Finding the biaxial strain in its plane at which FeI2 (single layer) has a desired film height

Calculations with PBE in Quantum ESPRESSO 7.5 were used to locate the biaxial strain in its plane at which the film height of FeI2 (single layer) came to 3.262 Å, within 0.007 Å. Only the settings -2.4, -1.2, 0, +1.2 and +2.4 % were available for the calculations.

A first calculation was performed at +2.4 % and yielded 3.155 Å. With the first result too low at an end of the available range, all remaining candidates lay on a single side. 0 % was tried next and gave 3.224 Å. A straight line through the last two runs reached the target at about -1.3 %. The nearest available setting, -1.2 %, gave 3.260 Å. The target of 3.262 Å was thus met within the tolerance, and no further runs were made.